Among 8 crystals of space group P6_3/mmc that contain sulfur, we looked for one with a maximum zone-centre phonon frequency without LO shift of 357.47 cm⁻¹, allowing 10.00 cm⁻¹, and evaluated the candidates one by one with PBEsol in GPAW 26.7.0. The candidates and their known mean atomic mass are as follows.

| candidate | mean atomic mass (u) |
|---|---|
| InTlS2 | 95.8 |
| CsLiS | 57.3 |
| NaLiS | 20.7 |
| NaLiS2 | 23.5 |
| LiAuS | 78.7 |
| LiNbS2 | 41.0 |
| KLiS2 | 27.5 |
| NaAuS | 84.0 |

Among crystals of space group P6_3/mmc that contain sulfur, a higher mean atomic mass has mostly gone with a lower maximum zone-centre phonon frequency without LO shift in earlier results, and this guides which candidate to try. The first candidate is NaLiS, whose maximum zone-centre phonon frequency without LO shift comes out as 444.33 cm⁻¹. This is too high, so we turned to a crystal with a higher mean atomic mass: LiNbS2, whose mean atomic mass is 41.0 u, gives 469.02 cm⁻¹. The outcome for LiNbS2 runs against the rule of thumb, showing that the mean atomic mass does not account for everything. The search continued. Since the result is too high, we chose CsLiS, whose mean atomic mass is higher at 57.3 u, and obtained 355.42 cm⁻¹. This lies within the tolerance around the target of 357.47 cm⁻¹, so this crystal is the one sought, found after three runs.